Finding a crystal with a chosen substitution energy among point defects in crystals that contain ruthenium

Target: a substitution energy of 2.0 eV, within 0.1 eV. Candidates: 14 point defects in crystals that contain ruthenium. I calculate them one by one with PET-OMAD-S, in UPET.

The change in volume per atom of every candidate is already known from earlier calculations. I list them here.

```json
[
  {"candidate": "Sr2TiRuO6", "crystal structure": "P4/mmm", "defect": "Sc-doped, cell of 40 atoms", "change in volume (%)": -1.1},
  {"candidate": "LaRu2Si2", "crystal structure": "I4/mmm", "defect": "Au-doped, cell of 25 atoms", "change in volume (%)": 0.4},
  {"candidate": "TiVRuC", "crystal structure": "P-3m1", "defect": "B-doped, cell of 32 atoms", "change in volume (%)": 0.6},
  {"candidate": "RuSi", "crystal structure": "P2_13", "defect": "Sb-doped, cell of 32 atoms", "change in volume (%)": 2.3},
  {"candidate": "Ti2TaNbRu4", "crystal structure": "P4/mmm", "defect": "Hf-doped, cell of 32 atoms", "change in volume (%)": 0.5},
  {"candidate": "TaNb2Ru2W", "crystal structure": "P4mm", "defect": "Bi-doped, cell of 24 atoms", "change in volume (%)": 1.4},
  {"candidate": "TiRuGe", "crystal structure": "P4/nmm", "defect": "Si-doped, cell of 24 atoms", "change in volume (%)": -0.5},
  {"candidate": "CaRu4Sn6", "crystal structure": "I-42m", "defect": "Al-doped, cell of 33 atoms", "change in volume (%)": -0.8},
  {"candidate": "Al3CoNiRu", "crystal structure": "P3m1", "defect": "Pb-doped, cell of 36 atoms", "change in volume (%)": 2.6},
  {"candidate": "RuAs2", "crystal structure": "Pnnm", "defect": "Sn-doped, cell of 24 atoms", "change in volume (%)": 1.7},
  {"candidate": "NbAlRu2", "crystal structure": "Heusler", "defect": "Sn-doped, cell of 32 atoms", "change in volume (%)": 1.2},
  {"candidate": "Al2NiAgRu", "crystal structure": "I4mm", "defect": "Ir-doped, cell of 25 atoms", "change in volume (%)": 0.2},
  {"candidate": "NiIr2RuSi8", "crystal structure": "Cmmm", "defect": "Zn-doped, cell of 24 atoms", "change in volume (%)": 0.6},
  {"candidate": "RuGe", "crystal structure": "P2_13", "defect": "P-doped, cell of 32 atoms", "change in volume (%)": -0.2}
]
```

Previous results for point defects in crystals that contain ruthenium link change in volume per atom and substitution energy. Those with a larger change in volume per atom mostly have a higher substitution energy, and I choose on that basis.

First candidate: Sn-doped NbAlRu2. Result: 1.3 eV.

That is below the target. Next is Sn-doped RuAs2, with a larger change in volume per atom of 1.7 %. Result: 0.8 eV.

Against expectation, Sn-doped RuAs2 ends up further from the target. Other things besides the change in volume per atom matter. I carry on. To bring the value up, I picked Pb-doped Al3CoNiRu, with a larger change in volume per atom (2.6 %), and got 3.5 eV.

A linear estimate gives a change in volume per atom of about 2.1 %. Among the remaining candidates, Sb-doped RuSi is closest with 2.3 %. It gives 2.0 eV.

That is the crystal sought. I needed four runs to find it.